This entry identifies which of 15 crystals that contain aluminium has an elastic constant C44 of 14 GPa, within 3 GPa. It calculates the elastic constant C44 for one candidate at a time with PET-MAD-S 1.6 in UPET.

The following table gives the formation energy of each candidate from earlier calculations.

| candidate | structure | formation energy (eV/atom) |
|---|---|---|
| TiAlWC | R3m | -0.4595 |
| YAlN2 | P-4m2 | -1.4519 |
| Sc2AlGa3N6 | P3m1 | -1.0651 |
| Sc3AlIn2N6 | P3m1 | -1.2194 |
| Al2In | CdI2 type | 0.1542 |
| Ti3Al11W2 | P4mm | -0.3071 |
| TiAl2Ag | P4/mmm | -0.2579 |
| Al5SbAsP3 | R3m | -0.5689 |
| AlTlBi2 | P4/mmm | 0.1654 |
| AlInB2As4 | R3m | -0.0034 |
| Li2AlPd | F-43m | -0.5216 |
| Nb3Al | Fm-3m | -0.1371 |
| Al3SbPN | P3m1 | -0.3820 |
| AlCu2Ag | P3m1 | -0.0610 |
| AlCuTe2 | R3m | -0.3716 |

Earlier results for crystals that contain aluminium show that those with a higher formation energy mostly have a lower elastic constant C44. This guides the choice of candidates.

1. Starting with Al3SbPN, the search obtains 32 GPa.
2. The value is too high, so AlCu2Ag, with a higher formation energy of -0.0610 eV/atom, comes next and gives 29 GPa.
3. The result exceeds the target. The search moves to a higher formation energy and takes AlTlBi2 (0.1654 eV/atom), which gives 14 GPa.

This matches the target of 14 GPa, and the search ends after three runs.